There are 10 crystals that contain titanium to choose from. The aim is a formation energy of -3.21 eV/atom, within 0.10 eV/atom. Candidates are calculated one after the other with PBEsol in the unnamed code. The mean nearest-neighbour distance of every candidate is known from earlier calculations. It is shown below.

| candidate | mean nearest-neighbour distance (Å) |
|---|---|
| TiRuGe (P-62m) | 2.516 |
| Ti2Pt2SiGe (P-4m2) | 2.538 |
| Ca2Ti3O8 (C2/m) | 1.979 |
| Ti3AlCu2 (P4/mmm) | 2.683 |
| Ti4Ni3IrSi4 (Pm) | 2.395 |
| TiFe2Sn (Heusler) | 2.581 |
| Sr2TiSnO6 (Fm-3m) | 2.124 |
| HfTiSe4 (Pc) | 2.564 |
| Ti3Pd2 (I4/mmm) | 2.643 |
| Ti2TaW (F-43m) | 2.769 |

We use a rule from earlier results for crystals that contain titanium. In these crystals, the formation energy mostly rises with the mean nearest-neighbour distance. So a larger mean nearest-neighbour distance points to a higher formation energy.

We start with Ti3Pd2. The calculation gives -0.41 eV/atom.

Since the result is too high, the next candidate has a smaller mean nearest-neighbour distance. It is Ca2Ti3O8, whose mean nearest-neighbour distance is 1.979 Å. The calculation gives -3.22 eV/atom.

This is within the tolerance of the target. This crystal is the one we were looking for.